The question here is at which biaxial strain in the (0001) plane the elastic constant C12 of AlN (wurtzite) reaches 153.10 GPa, within 2.00 GPa. We answer it with PBEsol calculations in Quantum ESPRESSO 7.5. Only the settings -1, 0, +1 and +2 % were available for the runs.

Starting at 0 %, we obtain 137.21 GPa. Because the value lies below the target and the direction is not yet known, we add a run at -1 %. It yields 151.78 GPa. The search is therefore complete after two runs.